The question addressed is at which thickness of a film with (10-10) faces the minimum direct gap of ZnTe (wurtzite) reaches 1.58 eV, within 0.03 eV. This is answered by PBE calculations in VASP. The runs are limited to 3.8, 7.5, 11.3 and 15.1 Å, and no other settings can be calculated.

A first run was made at 3.8 Å, giving 2.11 eV. The first run used an extreme setting and gave too high a value. The search can therefore proceed in one direction only, and 7.5 Å is selected next. The result is 1.74 eV. Since the last step moved in the right direction but fell short, a run further on, at 11.3 Å, was made and gave 1.59 eV. The result lies within the tolerance of the target, and no further runs are made. In total, three runs were required.